The question here is which biaxial strain in the (0001) plane sets the volume per atom of Al4Te2SeS (P3m1) to 26.21 Å³, within 0.05 Å³, and we answer it with PBE+D3(BJ) calculations in GPAW. Only the settings -1.6, -0.8, 0, +0.8 and +1.6 % are open to calculation.

At 0 %, the first run yields 26.51 Å³. The value so far is too high. Since stretching a crystal usually gives it more volume, the next run moves to -1.6 %, which gives 25.94 Å³.

From a linear estimate through the last two runs, the target lies at about -0.84 %. The closest setting we can use is -0.8 %, which gives 26.23 Å³. This is close enough to the target of 26.21 Å³, which ends the search after three runs.